The search described below seeks the share of Zr replaced by Hf at which ZrPbS3 (Pnma) has a band gap of 1.367 eV, within 0.006 eV, with every run done with r2SCAN in VASP. The crystal structures used here had been relaxed beforehand with LDA. Runs are available at 0, 25, 50, 75 and 100 % and at no other settings, which means the setting in question can only be one of these.

At 50 %, the first value obtained is 1.281 eV. This is too low, and since one run alone does not show which way to go, a second run is made at 100 %, giving 1.369 eV. Since the value is within the tolerance, the search ends at this run, having used two runs in total.